The task here is to find the biaxial strain in the (0001) plane at which ZrSiC2 (P3m1) has a band gap of 0.398 eV, allowing 0.010 eV either way. The calculations use PBEsol in GPAW. For this question, I am limited to -0.75, 0, +0.75 and +1.5 %.

The first run, at 0 %, gives 0.306 eV. Since the result lies below the target and one run says nothing about the direction, I add a run at +1.5 %, which gives 0.491 eV. From the last two runs, a straight line suggests about +0.75 %. I take +0.75 %, the nearest available setting, which gives 0.398 eV. That meets the tolerance, and the search is complete.